The target is a volume per atom of 12.445 Å³ for YTaO4 (P2/c), within 0.006 Å³. The setting to vary is strain along [100] under uniaxial stress. Each run uses MACE-MPA-0+D3(BJ) in MACE. The settings at which a calculation may be performed are restricted to -0.8, 0, +0.8 and +1.6 %.

Start at +0.8 %. The result is 12.479 Å³. So far the result was too high. It is known that stretching a crystal usually gives it more volume. That pointed to 0 % as the next setting. The run gave 12.441 Å³. The target is met within the tolerance. That ends the search after two runs. Exactly 12.445 Å³ lies at about +0.084 %. This follows from interpolating between the runs.